Goal for MoSi2 (I4/mmm): find the pressure that gives a product of resistivity and mean free path of 58.57 ×10⁻¹⁶ Ω m², to within 0.30 ×10⁻¹⁶ Ω m². Runs are done in the unnamed code at the r2SCAN level. Calculations are limited to 0, 3, 6, 9 and 12 GPa.

Beginning with 0 GPa, the value comes out at 59.96 ×10⁻¹⁶ Ω m². With the first run at the end of the range and the result too high, the search can only go one way. 3 GPa comes next and gives 58.54 ×10⁻¹⁶ Ω m². This meets the target of 58.57 ×10⁻¹⁶ Ω m². Search ends.